We search 12 sheets that contain molybdenum for an electron affinity of 5.856 eV, within 0.100 eV, running rVV10 in the unnamed code for one candidate at a time.

The table below lists the mean nearest-neighbour distance for each candidate, taken from earlier calculations.

| candidate | form | mean nearest-neighbour distance (Å) |
|---|---|---|
| WMoO6 | 2 layers | 1.79 |
| MoTeSe | single layer | 2.64 |
| MoTe2 | 4 layers | 2.76 |
| MoTe4Br | 2 layers | 2.81 |
| WMoTe3S | 2 layers | 2.60 |
| MoO3 | 2 layers | 1.78 |
| WMoSe4 | 2 layers | 2.57 |
| ZnMoO4 | 2 layers | 1.85 |
| W2MoS6 | single layer | 2.44 |
| MoSe2 | 3 layers | 2.57 |
| MoS2 | 3 layers | 2.44 |
| VMoO5 | single layer | 1.73 |

Earlier results for sheets that contain molybdenum point to a trend. A larger mean nearest-neighbour distance mostly comes with a smaller electron affinity, so we pick candidates accordingly. For MoTeSe, the first crystal calculated, the electron affinity is 3.930 eV. That's too low, so next is a crystal with a smaller mean nearest-neighbour distance: ZnMoO4, at 1.85 Å. It gives 5.029 eV. Because the result is too low, VMoO5 is calculated next. Its mean nearest-neighbour distance of 1.73 Å is smaller, and it yields 5.824 eV. The value is within the tolerance, so the search ends with this crystal after three runs.